# Selecting from crystals that contain manganese by elastic constant C33

Target: an elastic constant C33 of 250.4 GPa, within 6.0 GPa, among 10 crystals that contain manganese. Candidates are run one by one with PBEsol in the unnamed code. For each candidate, the volume per atom from earlier calculations is as follows.

```
candidate	structure	volume per atom (Å³)
BaSrMn2F12	R-3m	12.95
Mn3ZnGe2	P6/mmm	14.34
Mn3Ge2Sn	P6/mmm	15.40
LaMnAs	P4/nmm	19.91
Mn2CoIrGe2	P-6m2	12.84
MnAl2Si	P6_3/mmc	13.54
Mn3Si	P6_3/mmc	10.93
Mn4Co3Pd	P4/mmm	11.94
Ca3MnO4	P4/mmm	12.83
Mn3Ge2Pb	P6/mmm	15.77
```

The choice is guided by earlier results for crystals that contain manganese: where the volume per atom is larger, the elastic constant C33 is mostly lower. The search starts with LaMnAs, which gives 46.3 GPa. To bring the value up, Mn3ZnGe2 follows, whose volume per atom of 14.34 Å³ is smaller. Result: 280.1 GPa. The last two results, on a straight line, call for a volume per atom near 15.05 Å³. Mn3Ge2Sn comes closest with 15.40 Å³ and gives 251.8 GPa. This crystal is the one looked for, found after three runs.